The question is which of 11 crystals of three elements has a maximum zone-centre phonon frequency without LO shift of 659 cm⁻¹, within 10 cm⁻¹. The maximum zone-centre phonon frequency without LO shift is calculated with revPBE in SIESTA, for one candidate at a time.

Earlier calculations give the mean nearest-neighbour distance for every candidate. They are listed below.

| candidate | structure | mean nearest-neighbour distance (Å) |
|---|---|---|
| CuRhO2 | I4_1/amd | 2.1093 |
| HfNb2O6 | C222 | 1.9258 |
| Ca3SiO | Pm-3m | 2.5768 |
| Al2NiRh | P4/mmm | 2.5481 |
| CaAg2O2 | C2/c | 2.1519 |
| MnAs2O6 | P-31m | 1.9333 |
| ZnSnAs2 | I-42d | 2.5883 |
| ZnSnN2 | P3m1 | 2.0877 |
| GaAlSb2 | P3m1 | 2.7203 |
| GaBP2 | P-4m2 | 2.1419 |
| CdZnS2 | P3m1 | 2.4529 |

Earlier work on crystals of three elements gives a rule. A larger mean nearest-neighbour distance mostly means a lower maximum zone-centre phonon frequency without LO shift. The search follows this rule.

The search starts with ZnSnAs2. It gives 216 cm⁻¹.

This falls short of the target. The next crystal, MnAs2O6, has a smaller mean nearest-neighbour distance of 1.9333 Å. Its result is 655 cm⁻¹.

So this crystal meets the target of 659 cm⁻¹. The search stops.